Runs with PBEsol in GPAW 26.7.0 were used to locate the pressure at which the density of InSb (P4/mmm) equals 7.107 g/cm³ to within 0.010 g/cm³. We can run the calculations at 0, 0.5, 1 and 1.5 GPa and at no other setting.

The first run is at 0 GPa and gives 7.081 g/cm³. So far the value is too low. The next setting follows from the fact that pressure raises the density, which points to 1 GPa. Its result is 7.212 g/cm³. Since the results at 0 GPa and 1 GPa bracket the target, I ran 0.5 GPa next, which lies between them. It gives 7.148 g/cm³. No available setting hits 7.107 g/cm³ within the tolerance. The target falls between 0 GPa and 0.5 GPa, and of these 0 GPa comes closest with 7.081 g/cm³. Linear interpolation between them puts the target at roughly 0.19 GPa.